This example asks at which pressure the lattice parameter c of ZrHfSe4 (P-4m2) equals 6.5391 Å, to within 0.0040 Å. We answer it by calculations in GPAW 26.7.0 with PBEsol. Calculations are available only at the following settings: 0, 1, 2 and 3 GPa.

A first run at 0 GPa yields 6.6212 Å. The value so far is too high. Since pressure usually shortens the lattice parameters, the next setting should lie on the side this indicates, so we try 1 GPa. It gives 6.5910 Å.

A linear estimate from the last two runs puts the target at about 2.7 GPa. The nearest setting we can use is 3 GPa, and it gives 6.5364 Å. At 3 GPa we obtain 6.5364 Å, which meets the target. In total the search needed three runs.